Calculations with r2SCAN in VASP locate the biaxial strain in the (0001) plane at which the mean nearest-neighbour distance of NaCNO (R3m) comes to 1.5011 Å, accepting a deviation of 0.0005 Å. We compute this quantity only at -1.2, 0, +1.2 and +2.4 %.

The first run, at 0 %, gives 1.5039 Å. Because stretching a crystal usually moves its atoms apart and the present value is too high, we choose −1.2 % as the next setting. It gives 1.5011 Å. This run satisfies the tolerance and completes the search.